The target is a volume per atom of 27.871 Å³ for Cu4GeSnTe6 (Cm), with a tolerance of 0.010 Å³. The setting varied is the strain along [010] under uniaxial stress. Each run uses r2SCAN in VASP. The set of possible settings was limited to -1, -0.5, 0, +0.5 and +1 %.

We begin at -0.5 %. The result is 27.692 Å³.

The value obtained so far is too low. Since stretching a crystal usually gives it more volume, the search moves to 0 %. This run gives 27.755 Å³.

A linear estimate from the last two points puts the target near +0.92 %. We run at +1 %, the closest setting available. The result is 27.876 Å³.

This value meets the target of 27.871 Å³ within the tolerance. The search is complete.

All runs are collected in the following table. They appear in the order in which they were carried out.

```
strain (%)	volume per atom (Å³)
-0.5	27.692
0	27.755
1	27.876
```